The volume per atom of Si2GeN4 (R3m) should come to 9.045 Å³, within 0.010 Å³. I searched for the strain along [1-100] under uniaxial stress that does this, using CHGNet 0.3.0 in the chgnet package. The calculations can only be done at -2.4, -1.2, 0, +1.2 and +2.4 %, so those are the values to pick from.

The first run, at 0 %, gave 9.097 Å³.

We are too high at this point. It is known that stretching a crystal usually gives it more volume. That points to -1.2 %, which gives 9.041 Å³.

This lies within the tolerance of the target. The search took two runs.